Which of the point defects in crystals that contain nitrogen has the wanted defect formation energy

Among 10 point defects in crystals that contain nitrogen, a crystal with a defect formation energy of 6.35 eV, within 0.40 eV, is sought. Each defect formation energy comes from an r2SCAN calculation in VASP, done one candidate after another. For the candidates, earlier calculations provide the outward shift of the neighbours listed here.

| candidate | crystal structure | defect | mean outward shift of neighbours (Å) |
|---|---|---|---|
| ScInN2 | Pmm2 | N vacancy (site 2 of 6), cell of 23 atoms | 0.05 |
| ZrTiNO | R3m | Zr vacancy, cell of 27 atoms | 0.06 |
| Zr3CN | R3c | N vacancy, cell of 29 atoms | 0.08 |
| ScAl5N6 | R3 | N vacancy (site 1 of 4), cell of 23 atoms | -0.03 |
| InAlN2 | P3m1 | N vacancy (next to 3 Al and 1 In), cell of 35 atoms | 0.09 |
| YScInN3 | Imm2 | Sc vacancy, cell of 29 atoms | 0.23 |
| Si5GeN8 | Pm | Si vacancy (site 3 of 5), cell of 27 atoms | 0.14 |
| NbCr2MoN2 | P4mm | N vacancy (next to 1 Cr, 4 Mo and 1 Nb), cell of 23 atoms | -0.13 |
| AlIn5N6 | P3m1 | Al-on-In antisite (site 2 of 5), cell of 36 atoms | -0.22 |
| Al2GaN3 | Cm | N vacancy (site 3 of 6), cell of 35 atoms | -0.03 |

Guiding the choice here is a trend from earlier results for point defects in crystals that contain nitrogen, in which a larger outward shift of the neighbours mostly comes with a higher defect formation energy.

1. First, the Si vacancy in Si5GeN8 is calculated, giving 11.93 eV.
2. Since the result is too high, the N vacancy in ScAl5N6 is chosen for its smaller outward shift of the neighbours (-0.03 Å). It gives 6.49 eV.

This matches the target of 6.35 eV within the tolerance, and after two runs the crystal sought has been found.